## On the choice of strain along [001] under uniaxial stress for a given uniaxial stress of GaIn4Sb5 (Imm2)

The aim is to find the strain along [001] under uniaxial stress at which the uniaxial stress of GaIn4Sb5 (Imm2) reaches −1.006 GPa, within 0.100 GPa. This is determined by a series of r2SCAN calculations in VASP. Calculations are available only at the following settings: -2.4, -1.2, +1.2 and +2.4 %.

The search begins at −1.2 %, where the result is −0.515 GPa.

So far the value is too high. It is known that more stretching needs more tensile stress. The search therefore moves to −2.4 %, and the result is −1.005 GPa. The result lies within the tolerance, so the search is concluded.